### Selection of a crystal with a chosen maximum zone-centre phonon frequency without LO shift from crystals of four elements

The search concerns 12 crystals of four elements. The aim is to find one with a maximum zone-centre phonon frequency without LO shift of 652 cm⁻¹ ± 20 cm⁻¹, calculating the candidates one at a time with SevenNet-l3i5 in SevenNet 0.13.0. For each candidate, the mean nearest-neighbour distance is already available from previous calculations.

```
candidate   structure  mean nearest-neighbour distance (Å)
Mg2ZrTiO6      P4/mmm                               2.1239
Cd6SiGeO2        Imm2                               2.4505
BaSrPb2S6       I-42m                               2.6326
Y2TaNbO8           C2                               1.9777
Ba2SrNb3O9       Cmmm                               2.2322
TiCo6SiGe5      P-6m2                               2.3940
Y2ScInN4         R-3m                               2.3657
YSc6GaN8           Pm                               2.2089
YScGaN3            Cm                               2.0631
YPb2BiO6        Fm-3m                               2.3034
ZrTi2MoO8        C222                               2.0011
Sc2Ge2Te4S         Cm                               2.7016
```

Among crystals of four elements, a larger mean nearest-neighbour distance has mostly gone with a lower maximum zone-centre phonon frequency without LO shift in earlier results. The choice of candidates follows this. The search starts with Y2TaNbO8, which gives 786 cm⁻¹. This is too high, so a crystal with a larger mean nearest-neighbour distance is next: Mg2ZrTiO6, with 2.1239 Å. It gives 886 cm⁻¹. The result for Mg2ZrTiO6 moved away from the target, against the rule of thumb. The mean nearest-neighbour distance is evidently not all that counts. The search continues. To bring the value down, a candidate with a larger mean nearest-neighbour distance is taken: TiCo6SiGe5, at 2.3940 Å. The result is 417 cm⁻¹. By a linear estimate from the last two results, the target corresponds to a mean nearest-neighbour distance near 2.2587 Å. Ba2SrNb3O9, with 2.2322 Å, is the closest remaining candidate and gives 545 cm⁻¹. This is too low, so a crystal with a smaller mean nearest-neighbour distance is next: YSc6GaN8, with 2.2089 Å. It gives 665 cm⁻¹. The result matches the target of 652 cm⁻¹ within the tolerance. This crystal is the one looked for.